Goal: a band gap of 4.759 eV for Si2GeN4 (P2_1/m), within 0.020 eV, by varying the biaxial strain in the (001) plane. All runs use HSE06@PBE in GPAW 26.7.0. Geometries were relaxed with PBE in a preceding step. Calculations can be run at -1.6, -0.8, 0, +0.8 and +1.6 % and at no other settings.

Run 1 at −0.8 %: 5.087 eV. The value is too high. With only one run the direction is unknown, so the next run probes 0 % and gives 4.996 eV. From a straight line through the last two results, the target lies near +2.08 %. At +1.6 %, the closest available setting, the result is 4.768 eV. The tolerance is met, which completes the search after three runs.

Each run from this workflow appears below, in the sequence in which it was made.

| strain (%) | band gap (eV) |
|---|---|
| −0.8 | 5.087 |
| 0 | 4.996 |
| 1.6 | 4.768 |